**Crystals that contain gallium: search by volume per atom**

We search 9 crystals that contain gallium for one with a volume per atom of 23.687 Å³, within 0.600 Å³, and calculate each candidate in turn with SevenNet-0+D3(BJ) in SevenNet.

The following table gives the mean atomic mass, known in advance, for each candidate.

<table>
<tr><th>candidate</th><th>mean atomic mass (u)</th></tr>
<tr><td>AlGa2InSbAs3 (P3m1)</td><td>78.47</td></tr>
<tr><td>AlGa2Tl3TeSe5 (Cm)</td><td>108.50</td></tr>
<tr><td>AlGa3P4 (Cm)</td><td>45.01</td></tr>
<tr><td>GaInS2 (P-6m2)</td><td>62.17</td></tr>
<tr><td>ScGaO3 (Cm)</td><td>32.54</td></tr>
<tr><td>GaCuS2 (Ama2)</td><td>49.35</td></tr>
<tr><td>Sr2TaGaO6 (C2/m)</td><td>52.19</td></tr>
<tr><td>AlGaIn2P4 (R3m)</td><td>56.28</td></tr>
<tr><td>Lu2AlGaO6 (R3)</td><td>54.26</td></tr>
</table>

Earlier results for crystals that contain gallium show that those with a higher mean atomic mass mostly have a larger volume per atom. We use this to guide the choice. Our first calculation, for AlGaIn2P4, yields 22.697 Å³. This is too low, so we move to a crystal with a higher mean atomic mass: GaInS2, with 62.17 u. It gives 23.698 Å³. The search therefore ends with this crystal as the one we are looking for.